Adjusting pressure to reach a target lattice parameter c in Zn5Sn (R32)

Calculations at the PBE level in VASP are used here to find at which pressure the lattice parameter c of Zn5Sn (R32) equals 15.533 Å, within 0.100 Å. The available settings are 0, 5, 10 and 15 GPa, and runs at settings in between are not possible.

A first run at 0 GPa comes out at 18.152 Å.

Our value at this stage is too high, and pressure usually shortens the lattice parameters. The next setting is therefore 5 GPa, with a result of 17.168 Å.

Next, 15 GPa is chosen as the setting nearest to 13.3 GPa, where a straight line through the last two runs meets the target. It gives 15.565 Å.

Here the result falls within the tolerance around the target 15.533 Å, and the search ends.